**How the share of Ba replaced by Sr sets the band gap of BaSnO3 (cubic perovskite)**

Using VASP with PBEsol, we search for the share of Ba replaced by Sr at which the band gap of BaSnO3 (cubic perovskite) comes to 1.316 eV within 0.030 eV. The choice is restricted to the settings 0, 25, 75 and 100 %, since runs are possible at these values only.

A first calculation at 0 % yields 0.696 eV. With the first run already at an end of the range and its value too low, there was just one direction left to go. Moving that way to 25 % gave 0.845 eV. We are heading in the right direction but are not there yet. A run at 75 %, further along, gives 1.150 eV. That moved toward the target without reaching it, so the next run goes further, to 100 %, and gives 1.304 eV. This is close enough to the target of 1.316 eV, within the tolerance, and the search ends after four runs.